### The minimum direct gap of crystals that contain oxygen: a screening for a specified value

This search aims to identify, among 13 crystals that contain oxygen, one whose minimum direct gap equals 2.96 eV within 0.10 eV. The minimum direct gap of each candidate is computed individually with PBEsol in the unnamed plane-wave code.

For each candidate, the formation energy has already been calculated. The values are as follows.

<table>
<tr><th>candidate</th><th>structure</th><th>formation energy (eV/atom)</th></tr>
<tr><td>AlGaAg2O4</td><td>R-3m</td><td>-1.65</td></tr>
<tr><td>LaSbO4</td><td>Pbcn</td><td>-2.41</td></tr>
<tr><td>Na8Ti3SnO12</td><td>C2</td><td>-2.28</td></tr>
<tr><td>BaCaSn2O6</td><td>Pm</td><td>-2.24</td></tr>
<tr><td>TaSbO4</td><td>I-4m2</td><td>-2.11</td></tr>
<tr><td>LiScO2</td><td>P6_3/mmc</td><td>-2.90</td></tr>
<tr><td>SiSn2PbO8</td><td>P2</td><td>-1.67</td></tr>
<tr><td>CaTi2SnO6</td><td>P4/mmm</td><td>-2.73</td></tr>
<tr><td>LaTaO4</td><td>Pmn2_1</td><td>-3.08</td></tr>
<tr><td>La3YO6</td><td>P3m1</td><td>-3.48</td></tr>
<tr><td>MgWO4</td><td>P2/c</td><td>-2.50</td></tr>
<tr><td>Cd2SiGeO6</td><td>R3</td><td>-1.80</td></tr>
<tr><td>PbTiO3</td><td>P2_1/m</td><td>-2.36</td></tr>
</table>

Among crystals that contain oxygen, earlier results indicate that a higher formation energy mostly goes with a smaller minimum direct gap. The search uses this as a guide.

1. The first calculation concerns LaTaO4. Its minimum direct gap comes out at 4.25 eV.
2. Since the value exceeds the target, the next candidate should have a higher formation energy. The calculation for PbTiO3, whose formation energy is -2.36 eV/atom, gives 2.99 eV.

The calculation for PbTiO3 gives 2.99 eV, which meets the target of 2.96 eV. In total, two runs were required.